Here it is shown how one of 11 crystals of space group I-4 that contain tellurium can be found with an elastic constant C13 within 0.8 GPa of 21.4 GPa. Each calculation is made with PBEsol in VASP 6.6.1 and covers a single candidate.

Before the search is started, the known values of mean nearest-neighbour distance for the candidates are listed, taken from earlier calculations.

```
candidate,mean nearest-neighbour distance (Å)
HfSnTe4,2.7352
Al2CdTe4,2.6610
In2HgTe4,2.8124
Cd5Te4Se,2.7286
In2CdTe4,2.8092
GaInAg2Te4,2.6877
LiIn2AgTe4,2.7453
Zn5Te4Se,2.5401
Tl2CuAgTe4,2.6565
Ga2HgTe4,2.6610
Al2HgTe4,2.6631
```

Among crystals of space group I-4 that contain tellurium, a larger mean nearest-neighbour distance has mostly been found together with a lower elastic constant C13 in earlier results. The search is guided by this rule.

To begin with, the elastic constant C13 of Cd5Te4Se is calculated. It is 37.8 GPa. A larger mean nearest-neighbour distance should bring the value down, so In2CdTe4 is chosen, with 2.8092 Å. Its result is 21.0 GPa. With this crystal the target is reached, so no further candidates need to be calculated.